This search looks for the pressure at which the mean nearest-neighbour distance of Co3RuSi8 (Cmmm) comes to 2.301 Å, within 0.002 Å, using PBEsol in CP2K 2026.2. Our setup supports runs at 0, 2.5, 5 and 10 GPa only.

At 0 GPa, the first calculation yields 2.310 Å.

The current result is too high, and pressure usually brings the atoms closer together. The next run therefore uses 2.5 GPa and yields 2.300 Å. This value falls within the tolerance, and the search concludes.